This search looks for the biaxial strain in the (001) plane that gives Ge2Sb2Te4Se (Cm) a volume per atom of 30.85 Å³, with a tolerance of 0.08 Å³. All runs use PET-OMat-S in UPET. Runs are available only at -1.5, -0.75, 0, +0.75 and +1.5 %.

The first run, at 0 %, gives 31.60 Å³. It is known that stretching a crystal usually gives it more volume. The value so far being too high, -0.75 % was chosen next and gave 31.22 Å³. A straight line through the last two runs reaches the target at about -1.48 %. The nearest available setting, -1.5 %, gives 30.85 Å³. The value is close enough to the target, so no further run is needed. The search took three runs.